**Selecting one of the crystals that contain niobium by its volume per atom**

In this section, 10 crystals that contain niobium were searched for one with a volume per atom of 15.46 Å³ to within 0.20 Å³. The runs were made one after another with LDA in the unnamed code.

The values of the mean atomic mass, known in advance for each candidate, are collected below.

| candidate | mean atomic mass (u) |
|---|---|
| NbRu (P4/mmm) | 96.99 |
| NbAs (I4_1md) | 83.91 |
| NbRu (CsCl type) | 96.99 |
| NbAs2 (C2/m) | 80.92 |
| NbH2 (fluorite) | 31.64 |
| NbP (I4_1md) | 61.94 |
| Nb3Sn (Pm-3n) | 99.36 |
| Nb2O5 (C2/m) | 37.97 |
| NbIr (P4/mmm) | 142.56 |
| Nb3Pb (Pm-3n) | 121.48 |

Earlier results for crystals that contain niobium had shown that those with a higher mean atomic mass mostly had a larger volume per atom, and this guided the choice.

A first calculation, for Nb3Sn, gave a volume per atom of 17.79 Å³. The result exceeded the target, and a candidate with a lower mean atomic mass was chosen, NbAs2 at 80.92 u. This gave 17.39 Å³. As the value was above the target, NbP was calculated next, having a lower mean atomic mass, 61.94 u. It gave 15.32 Å³. It was thus the crystal that had been looked for, with a result matching the target of 15.46 Å³.